For 16 sheets that contain titanium, the aim was to find one with an energy above the bulk of 0.63 J/m², within 0.02 J/m². The energy above the bulk was obtained one candidate at a time, with PBE+D3(BJ) in VASP 6.6.1.

For each candidate the mean nearest-neighbour distance was known beforehand from earlier calculations, as shown in the following table.

```
candidate,form,mean nearest-neighbour distance (Å)
TiSn2Se6,single layer,2.62
TiPS3,2 layers,2.14
ZrHfTiSe6,single layer,2.61
TiSnSe3S,single layer,2.54
Ti2AsPCl2,2 layers,2.45
Hf2TiSnS8,single layer,2.49
TiVTe2Se2,2 layers,2.57
ZrHf2TiBr4N4,2 layers,2.27
TiCdCl6,single layer,2.40
HfTiN2Cl2,single layer,2.20
TiTe2,single layer,2.76
HfTiSe2S2,single layer,2.50
Ti2SeS2,single layer,2.34
TiPdMoS6,single layer,2.38
TiZnCl2O2,single layer,2.09
HfTiTe2Se2,single layer,2.66
```

In the search, use was made of earlier results for sheets that contain titanium, which show that a higher energy above the bulk is mostly found together with a larger mean nearest-neighbour distance.

A value of 0.39 J/m² was obtained for Hf2TiSnS8, the first candidate. Too low, so the search moved to a larger mean nearest-neighbour distance, choosing TiTe2 at 2.76 Å. It gave 0.63 J/m². This crystal is therefore the one that was looked for, and the search was ended there.